The target is a mean nearest-neighbour distance of 2.8757 Å for K4Cd2CS2 (P4/mmm), with a tolerance of 0.0030 Å. The setting to be varied is the pressure. All runs use revPBE in the unnamed plane-wave code. Only the settings 0, 0.5, 1, 1.5 and 2 GPa can be computed. Values between them are not available.

At 0 GPa, the starting point, the value is 2.9345 Å.

So far the result is too high. It is known that pressure usually brings the atoms closer together. The search therefore moves to 1 GPa. The value there is 2.9022 Å.

A straight line through the last two runs reaches the target at about 1.82 GPa. The nearest available setting is 2 GPa. It gives 2.8746 Å.

The target is reached at 2 GPa, with 2.8746 Å. In total, three runs were needed.

The following table summarises the runs. The order is that in which they were carried out.

| pressure (GPa) | mean nearest-neighbour distance (Å) |
|---|---|
| 0 | 2.9345 |
| 1 | 2.9022 |
| 2 | 2.8746 |